# Finding the biaxial strain in the (0001) plane that gives HfSnSe2S2 (P3m1) a wanted minimum direct gap

This section searches for the biaxial strain in the (0001) plane that brings the minimum direct gap of HfSnSe2S2 (P3m1) to 2.69 eV, within 0.02 eV. All runs use PBEsol0 in PySCF 2.15.1. The calculations use crystal structures that we relax beforehand with PBE+D3(BJ). The calculations are possible at -4.5, -3, -1.5 and 0 % and at no other setting.

The search starts at 0 %, where the result is 2.75 eV.

I start at one end of the range, and the result is too high. This leaves settings on one side only. With -3 %, the value becomes 2.59 eV.

A linear estimate from the last two points puts the target at about -1.1 %. The closest setting available is -1.5 %, and it yields 2.69 eV.

This lies within the tolerance of the target, so the search ends after three runs.